At which biaxial strain in the (001) plane does the minimum direct gap of Ba2TiSnO6 (P4/mmm) come to 2.62 eV? The tolerance is 0.02 eV. To answer this, I ran PBE calculations in VASP 6.6.1. Runs are possible only at the following settings: -1.5, -0.75, 0, +0.75 and +1.5 %.

The first run, at +0.75 %, gives 2.48 eV. The result is below the target. With only one run, the direction is not yet known. A second run at 0 % gives 2.57 eV. I drew a straight line through the last two results. It meets the target at about -0.42 %. The nearest setting is -0.75 %, which gives 2.65 eV. Between -0.75 % and 0 % there is no further setting. The target of 2.62 eV lies between their two results. Still, both are outside the tolerance. Of the two, -0.75 % comes closest with 2.65 eV. A linear estimate gives about -0.47 % for the target.

The following table gives each run in the order of calculation.

| strain (%) | minimum direct gap (eV) |
|---|---|
| 0.75 | 2.48 |
| 0 | 2.57 |
| -0.75 | 2.65 |